### Searching crystals of three elements for a wanted effective hole mass

The goal here is to find, among 13 crystals of three elements, one with an effective hole mass of 0.828 mₑ, within 0.080 mₑ. Candidates were calculated one after another with r2SCAN in VASP. For reference, here is the band gap of every candidate, taken from previous calculations.

```
candidate     structure  band gap (eV)
BaGe2O5             P-1          2.873
LuYS3               R32          2.858
SrSn3Te4          Pm-3m          0.357
NbFeSb     half-Heusler          0.751
Ag3PO3              R3c          1.333
NaAgO            I4/mmm          1.575
AuIrTe2            R-3m          0.358
Mg6ZnO7            R-3m          4.294
Bi2TeO6            Cmce          2.004
Ga2BN3               R3          3.014
HfSnS4               Pc          0.700
ZrSiO4           P4/nbm          3.830
HgPbSe2            P3m1          0.641
```

Earlier results for crystals of three elements show that those with a larger band gap mostly have a larger effective hole mass. This guides the choice of the next candidate.

A first calculation for NaAgO yields an effective hole mass of 3.007 mₑ. The result lies above the target. We therefore moved to a smaller band gap and tried AuIrTe2 (0.358 eV), which gives 0.780 mₑ. That settles it. This crystal is the one looked for, after two runs in total.